We search 11 crystals of space group I-4 for one with an effective electron mass of 0.12 mₑ to within 0.03 mₑ, running WC calculations in GPAW one candidate at a time. The crystal structures were relaxed beforehand with PBEsol.

Earlier calculations give the band gap of each candidate, listed below.

```
candidate   band gap (eV)
SiGeS4                2.2
In5AsP4               0.3
LiIn2AgS4             1.2
Zn5Te4Se              1.2
Cd5Te4Se              0.6
GeSnS4                2.0
HfZnCu2Se4            1.0
GeCS4                 1.7
Mg5Te4Se              2.3
SiGe5N8               2.3
LiIn2AgTe4            0.8
```

Earlier results give us a hint for crystals of space group I-4. Those whose band gap is larger mostly have an effective electron mass that is larger, so we pick candidates with that in mind.

For HfZnCu2Se4, the first candidate, we obtain 0.51 mₑ. That is too high, so the next candidate should have a smaller band gap: In5AsP4, with 0.3 eV. It gives 0.03 mₑ. A straight line through the last two results puts the target at a band gap of about 0.4 eV. Of the crystals left, Cd5Te4Se comes nearest, at 0.6 eV, and gives 0.05 mₑ. Since the result is below the target, we pick a crystal with a larger band gap, namely LiIn2AgTe4 (0.8 eV). It gives 0.10 mₑ. That lies close enough to 0.12 mₑ, so this is the crystal the search was meant to find.